**Adjusting the biaxial strain in the (001) plane to set the density of BaSrRu2O6 (Imm2)**

Calculations at the PBE level in VASP 6.6.1 were used to locate the biaxial strain in the (001) plane at which BaSrRu2O6 (Imm2) attains a density of 6.607 g/cm³, to within 0.009 g/cm³. Runs can be carried out only at 0, +0.8, +1.6 and +2.4 %, with no intermediate settings.

At +0.8 %, the initial run returns 6.664 g/cm³. So far the value is too high. It is known that stretching a crystal usually lowers its density, and the search therefore continues with +2.4 %, for which we obtain 6.541 g/cm³.

The linear estimate based on the last two runs is about +1.54 %, and the closest setting that can be used, +1.6 %, gives 6.602 g/cm³. Since this is within the tolerance, the search is complete after three runs.